**Screening crystals of space group Cm by minimum direct gap**

The question here is which of 13 crystals of space group Cm has a minimum direct gap of 1.5 eV, within 0.1 eV. We calculate the minimum direct gap one candidate at a time, with PBE in VASP. For reference, the candidates and their mean nearest-neighbour distances from earlier calculations are:

```
candidate     mean nearest-neighbour distance (Å)
V2O5                                         1.74
Sc5InN6                                      2.15
Cd4Se3S                                      2.63
TiSiN2O                                      1.73
Si5Ge3                                       2.40
ZnCd2Te2S                                    2.55
Mg2In2CdSiO8                                 1.95
Si7Ge4Sn3                                    2.45
Mg5Te3Se2                                    2.67
NaZrTiBiO6                                   1.98
Hg2Pb2Te3Se                                  2.85
Zn3TeSeS                                     2.44
ScZn2Al3O8                                   1.92
```

In earlier results for crystals of space group Cm, the minimum direct gap was mostly smaller where the mean nearest-neighbour distance was larger. We use that to pick the next candidate.

To begin, we calculate Si7Ge4Sn3 and obtain 0.4 eV.

That is too low, so we move to a crystal with a smaller mean nearest-neighbour distance: Mg2In2CdSiO8, at 1.95 Å. It gives 1.4 eV.

This is the crystal we were looking for, and the search ends here.